We search for the biaxial strain in the (001) plane at which the density of NaCl (rock salt) equals 2.035 g/cm³ within 0.007 g/cm³, using PBE in Quantum ESPRESSO. Runs can only be done at -2.4, -1.2, 0, +1.2 and +2.4 %. Nothing in between is available.

At 0 %, the first calculation yields 2.087 g/cm³.

The value so far is too high. Since stretching a crystal usually lowers its density, the next run moves to +1.2 %, which gives 2.050 g/cm³.

Not far enough yet, so the search moves on to +2.4 %, which gives 2.013 g/cm³.

Settings +1.2 % and +2.4 % are neighbours, and their results enclose 2.035 g/cm³. Both miss the tolerance. The best available choice is +1.2 %, giving 2.050 g/cm³, while a straight line between the two results crosses the target at about +1.7 %.